## A survey of crystals of space group C2 for a target band gap

Calculations with CP2K, using LDA, are performed candidate by candidate in order to find which of 9 crystals of space group C2 has a band gap of 3.19 eV, within 0.10 eV. The table below lists the volume per atom of each candidate, taken from calculations carried out previously.

```
candidate      volume per atom (Å³)
Si5Ge7                        18.77
Mg2Ge2As3P                    23.32
SnC3O8                         9.09
AlGa2In3Sb4P2                 27.72
SbAsTe2Se                     28.14
In5Sb2As3                     29.95
Cd2Ge2AsP3                    22.21
CO2                            8.97
Al3Ga2P5                      19.89
```

The choice is guided by earlier results for crystals of space group C2, in which the band gap is mostly smaller where the volume per atom is larger.

First in line is Si5Ge7, with a calculated band gap of 0.75 eV.

This is too low, so a crystal with a smaller volume per atom is taken next: SnC3O8, whose volume per atom is 9.09 Å³. It gives 3.15 eV.

As the value lies within the tolerance of the target, this crystal is the one sought, found after two runs.